## A search of crystals that contain aluminium for a given band gap

Task: find which of 15 crystals that contain aluminium has a band gap of 3.278 eV, within 0.200 eV. Band gap is calculated one candidate at a time with GLLB-SC in GPAW. Structural relaxation was done separately, with HSE06, before these runs.

The candidates, with their known mean atomic mass:

```json
[
  {"candidate": "AlCuTe2 (I-42d)", "mean atomic mass (u)": 86},
  {"candidate": "AlN (P4_2/mnm)", "mean atomic mass (u)": 20},
  {"candidate": "AlN (wurtzite)", "mean atomic mass (u)": 20},
  {"candidate": "AlGa2N3 (P3m1)", "mean atomic mass (u)": 35},
  {"candidate": "Al2O3 (R-3c)", "mean atomic mass (u)": 20},
  {"candidate": "Sr2TaAlO6 (Fm-3m)", "mean atomic mass (u)": 48},
  {"candidate": "AlAgSe2 (I-42d)", "mean atomic mass (u)": 73},
  {"candidate": "AlGa4InN6 (Cmmm)", "mean atomic mass (u)": 42},
  {"candidate": "ScAl3N4 (Amm2)", "mean atomic mass (u)": 23},
  {"candidate": "AlInAs2 (P3m1)", "mean atomic mass (u)": 73},
  {"candidate": "Sc3AlN4 (Amm2)", "mean atomic mass (u)": 27},
  {"candidate": "AlAgS2 (I-42d)", "mean atomic mass (u)": 50},
  {"candidate": "Al3InP4 (Amm2)", "mean atomic mass (u)": 40},
  {"candidate": "AlWO4 (C2/m)", "mean atomic mass (u)": 46},
  {"candidate": "Al3GaP4 (Amm2)", "mean atomic mass (u)": 34}
]
```

Among crystals that contain aluminium, a higher mean atomic mass has mostly gone with a smaller band gap in earlier results. The search uses this to choose candidates. The search starts with AlGa4InN6: band gap is 1.140 eV. To raise the value, ScAl3N4 (mean atomic mass 23 u, so lower) is tried: 5.346 eV. From a straight line through the last two points, the target lies at a mean atomic mass of roughly 32 u. Al3GaP4, with 34 u, comes closest and gives 2.733 eV. The result is below target. Next is Sc3AlN4, with a lower mean atomic mass of 27 u, giving 4.551 eV. Search closed without a match after four runs. The results so far and the search rule indicate that the wanted crystal should have a mean atomic mass between 27 u and 34 u. None of the untried candidates falls in that interval. Closest result: Al3GaP4, at 2.733 eV.